We searched for the biaxial strain in the (0001) plane at which the mean nearest-neighbour distance of TiPt4Te6Se4 (P3m1) equals 2.6662 Å to within 0.0020 Å. All runs used rev-vdW-DF2 as implemented in VASP 6.6.1. No setting other than -1.2, 0, +1.2 and +2.4 % is accessible to the calculations.

The first run, at 0 %, gave 2.6557 Å. So far the result is too low. It is known that stretching a crystal usually moves its atoms apart. The search therefore moves to +2.4 %. There the value is 2.6784 Å.

A linear estimate from the last two runs places the target near +1.1 %. We used the nearest available setting, +1.2 %, and obtained 2.6667 Å. This lies within the tolerance of the target value. No further runs are needed.

The table that follows reports each run in the order of calculation.

\begin{tabular}{lr}
\hline
strain (\%) & mean nearest-neighbour distance (Å) \\
\hline
0 & 2.6557 \\
2.4 & 2.6784 \\
1.2 & 2.6667 \\
\hline
\end{tabular}